A formation energy of 0.0317 eV/atom, within 0.0030 eV/atom, is targeted for Ag7Au2Sn3 (Amm2) by varying the share of Sn replaced by In. All runs were made in GPAW with PBEsol. Apart from 0, 33.3, 66.7 and 100 %, no settings are accessible to the runs.

Starting at 0 %, the result is 0.0442 eV/atom. The first run was made at an extreme of the available settings, and its result was too high. Only settings on one side therefore remain, so 33.3 % was tried next. This gave 0.0304 eV/atom. The target of 0.0317 eV/atom is thus met within tolerance, and the search stops here.